# Finding the share of Zn replaced by Cd at which ZnTe (zinc blende) reaches a given maximum gap near the Fermi level

To find the share of Zn replaced by Cd that gives ZnTe (zinc blende) a maximum gap near the Fermi level of 1.284 eV within 0.005 eV, I ran vdW-DF calculations in SIESTA. The geometries come from a prior relaxation with HSE06. The setup allows runs at 0, 3.7, 6.25 and 12.5 % and at no other settings.

The first run, at 0 %, gives 1.340 eV.

With the first run at the limit of the range giving a value that was too high, every remaining setting lies on one side of it. Next in line was 6.25 %, which gave 1.286 eV. That is within the tolerance of the target, so the search ends here.